Search among films that contain nitrogen for a given ionisation energy

Calculations with PBE in GPAW 26.7.0 were made for one candidate after another, to find among 12 films that contain nitrogen one with an ionisation energy of 5.089 eV within 0.100 eV. Values of the band gap, taken from earlier calculations, were available for all candidates and are listed below.

```
candidate        crystal structure    film  band gap (eV)
B2PN(11-20)                   P3m1   8.7 Å            0.8
NaGeN(11-20)                P6_3mc   6.2 Å            0.9
ZnSiN2(100)                 Pna2_1  10.6 Å            2.0
ZrWN2O2(010)                    Pc  10.2 Å            2.1
B3AsN2(100)                   Imm2   7.1 Å            1.4
NbNO(001)                   P2_1/c  10.3 Å            1.7
AlCuNCl(11-20)                P3m1   9.7 Å            1.4
AlBPN(11-20)                  P3m1   7.9 Å            1.7
Sc3AlIn2N6(100)               C2/m   6.8 Å            1.4
CaCN2(11-20)                  R-3m   5.6 Å            2.4
YScN2(110)                  P4/mmm   7.1 Å            0.2
Sc2AlIn2N5(010)               Imm2   4.6 Å            0.9
```

Among films that contain nitrogen, a larger band gap had mostly gone with a higher ionisation energy in earlier results, and the candidates were chosen accordingly. ZrWN2O2(010) was calculated first and gave 7.084 eV. Since the value was above the target, the search moved to a smaller band gap with NaGeN(11-20), at 0.9 eV, which gave 3.227 eV. Since the value was below the target, the search moved to a larger band gap with NbNO(001), at 1.7 eV, which gave 6.817 eV. The value lay above the target. AlCuNCl(11-20), with a smaller band gap of 1.4 eV, was calculated next and gave 5.147 eV. This crystal was the one sought, and no further candidates were examined.